The search is for a crystal among 11 crystals of space group R3 whose minimum optical phonon frequency is 62.76 cm⁻¹, within 3.00 cm⁻¹. Candidates are calculated one at a time with GFN1-xTB in tblite. For each candidate the bulk modulus is already known from earlier work of this kind and appears in the table that follows.

| candidate | bulk modulus (GPa) |
|---|---|
| AlGa7As6P2 | 58 |
| Al7As6P | 68 |
| In8AsP7 | 67 |
| Ge7Sn5 | 67 |
| ScGa3O6 | 127 |
| Ag5AuCl6 | 42 |
| Ge7C5 | 121 |
| AlGa7Sb2As6 | 56 |
| Ga5InAs6 | 59 |
| AlGa7As6N2 | 63 |
| Si5SnC6 | 192 |

Among crystals of space group R3, a higher bulk modulus has mostly gone together with a higher minimum optical phonon frequency in earlier results, and the choice of candidates follows this trend.

The first candidate is Ge7C5, whose minimum optical phonon frequency comes out as 94.00 cm⁻¹. This is too high, so a crystal with a lower bulk modulus comes next: Al7As6P, with a bulk modulus of 68 GPa. It gives 76.50 cm⁻¹. The value exceeds the target, so the search moves to a lower bulk modulus, taking AlGa7Sb2As6 (56 GPa). Its result is 50.98 cm⁻¹. By a linear estimate, a bulk modulus of about 62 GPa should meet the target. Among the remaining crystals, AlGa7As6N2 lies nearest with 63 GPa. Its result is 62.02 cm⁻¹. It is thus the crystal that was looked for.